**Finding the strain along [100] under uniaxial stress that gives CoIrSi2 (P2_1) a chosen density**

This section looks for the strain along [100] under uniaxial stress that gives CoIrSi2 (P2_1) a density of 10.665 g/cm³, allowing a tolerance of 0.005 g/cm³. The calculations were carried out with PBEsol in VASP. Only a fixed set of settings was available for the calculations, namely -2, -1, 0, +1 and +2 %, so the answer has to be one of these.

The search began with a run at 0 %, giving 10.635 g/cm³.

It is known that stretching a crystal usually lowers its density. As the result up to this point was too low, this pointed towards -1 %, which gave 10.663 g/cm³. As this falls within the tolerance, no further runs were needed.